### Search among crystals of four elements for a specified minimum direct gap

This memo reports a search among 13 crystals of four elements for one with a minimum direct gap of 2.132 eV, to within 0.100 eV. Candidates are calculated one after another with LDA+U using VASP. Prior to the calculations, each structure was relaxed with PBE.

For guidance, the table gives the already known mean atomic mass of every candidate.

| candidate | structure | mean atomic mass (u) |
|---|---|---|
| KLiTe2H2 | Pm | 50.5 |
| Sr2ZrTiO6 | P4/mmm | 41.0 |
| Cu2Ag2BrCl3 | Pmm2 | 66.1 |
| Ba2ZrTiO6 | P4/mmm | 51.0 |
| Sr2TiPbO6 | Amm2 | 52.6 |
| ZnCdHg2S4 | Cm | 88.4 |
| ZnSnAsP | Cc | 72.5 |
| BaSrTi2O6 | Pm | 41.7 |
| Ca2ZrTiO6 | P4/mmm | 31.5 |
| Sr2TiSnO6 | Amm2 | 43.8 |
| KNaTe2H2 | Pm | 53.2 |
| ZrTiPb2O6 | P4/mmm | 64.9 |
| TaNbV2O10 | Amm2 | 38.3 |

Among crystals of four elements, a higher mean atomic mass has mostly gone with a smaller minimum direct gap in earlier results, and the search uses this as a guide. Run 1: Sr2TiPbO6, with 1.625 eV. Since the result falls short, Sr2TiSnO6 is chosen for its lower mean atomic mass of 43.8 u. Result: 3.080 eV. From the last two results, a linear estimate calls for a mean atomic mass of roughly 49.5 u. Next is KLiTe2H2, with 50.5 u, returning 2.063 eV. Since this crystal fits, the search stops after three runs.